Goal: find the biaxial strain in the (001) plane at which the band gap of Zr3HfO8 (P-4m2) reaches 4.16 eV, within 0.01 eV. Calculations with PBE in CP2K 2026.2 are used to answer this. Only -2.4, -1.6, -0.8 and 0 % are available as settings for the runs.

First run at -1.6 %: 4.22 eV. The value lies above the target. Since one run cannot tell which direction helps, a second is made at -2.4 %, with 4.28 eV. A straight line through the last two runs reaches the target near -0.80 %. The nearest available setting is -0.8 %, which gives 4.16 eV. Close enough to 4.16 eV. Done after three runs.